We look for the biaxial strain in the (001) plane that gives Nb2O5 (C2/m) a mean nearest-neighbour distance of 1.8963 Å, within 0.0020 Å, using SevenNet-0 calculations in SevenNet 0.13.0. The available runs cover -2, -1, 0, +1 and +2 % and nothing in between.

The search opens at 0 %, where the result is 1.8819 Å. The value so far is too low. Since stretching a crystal usually moves its atoms apart, the next setting to try is +2 %, which gives 1.9005 Å.

Between 0 % and +2 % the value should pass the target, so +1 % is the next choice. The result is 1.8911 Å. The result for +1 % and the result for +2 % lie on either side of 1.8963 Å, and these two settings are neighbours, so nothing in between is available. Neither value is within the tolerance. The closest is 1.9005 Å, obtained with +2 %, and a straight line between the two results reaches the target at about +1.6 %.